# Which strain along [100] under uniaxial stress gives PdRuSiGe (P2_1) the right volume per atom

So, for PdRuSiGe (P2_1): which strain along [100] under uniaxial stress brings its volume per atom to 14.08 Å³, to within 0.01 Å³? We'll work it out with PBEsol, using CP2K 2026.2. We can only run it at -1.5, -0.75, 0, +0.75 and +1.5 %, so those are the settings to pick from.

First try: 0 %, which gives 14.03 Å³. The value so far is too low, and we know that stretching a crystal usually gives it more volume. That points us to +1.5 %, which gives 14.08 Å³. That lands inside the tolerance around the target of 14.08 Å³, so we stop.